The question here is at which pressure the minimum direct gap of KLaHf2O6 (Fm-3m) reaches 3.33 eV, within 0.01 eV, and we answer it with r2SCAN+D3(BJ) calculations in the unnamed code. What we have to work with is a fixed set of settings, namely 0, 3, 6, 9 and 12 GPa.

Beginning at 0 GPa, the result is 3.27 eV. An extreme setting was tried first, and its value is too low. The search therefore moves to the remaining side, starting with 3 GPa, which yields 3.34 eV.

That is close enough, and with two runs made the search is finished. Exactly 3.33 eV would come at about 2.57 GPa, interpolating between the runs.